Finding a crystal with a given ionisation energy among films with (100) faces

In this exercise, we search 8 films with (100) faces for one with an ionisation energy of 5.993 eV, to within 0.100 eV. Each candidate is calculated separately with vdW-DF in SIESTA 5.4.2. All calculations start from structures relaxed beforehand with PBEsol. For each candidate, the band gap is known from earlier calculations, as shown in the table.

```
candidate	crystal structure	film	band gap (eV)
Si2Sn(100)	Imma	6.1 Å, H-capped	1.103
MgSiO3(100)	C2/m	12.3 Å	4.755
SiGe4(100)	C2/m	17.2 Å, H-capped	0.831
Sr2ZrTiO6(100)	I4/m	11.2 Å	3.048
GaIn2As3(100)	I-4m2	8.4 Å	0.987
SiGeO4(100)	P2_1	4.4 Å	4.140
Pb5Te2Se3(100)	C2/m	19.1 Å	0.854
MgCd4Te3Se2(100)	I-4m2	4.5 Å	2.085
```

Among films with (100) faces, earlier results show the ionisation energy mostly rising with the band gap: a larger band gap usually means a higher ionisation energy. This guides the search.

First we calculate SiGeO4(100) and obtain 8.397 eV. That is too high, so the next candidate should have a smaller band gap: MgCd4Te3Se2(100), with 2.085 eV. It gives 5.321 eV. The result is below the target. We therefore pick a crystal with a larger band gap, Sr2ZrTiO6(100) (3.048 eV), and get 5.961 eV. We are within the tolerance now, so the search stops here with this crystal after three runs.